Finding the pressure at which Pb6Se5S (C2/m) reaches a given lattice parameter b

Which pressure gives Pb6Se5S (C2/m) a lattice parameter b of 12.9482 Å, within 0.0200 Å? Runs with PBE in GPAW 26.7.0 settle the question. Calculations are available only at the following settings: 0, 1, 2 and 4 GPa.

Starting at 1 GPa, the value comes out as 13.0140 Å. The value so far is too high. Since pressure usually shortens the lattice parameters, the next run uses 2 GPa, which gives 12.9346 Å. The value falls inside the tolerance around the target, 12.9482 Å, and the search ends.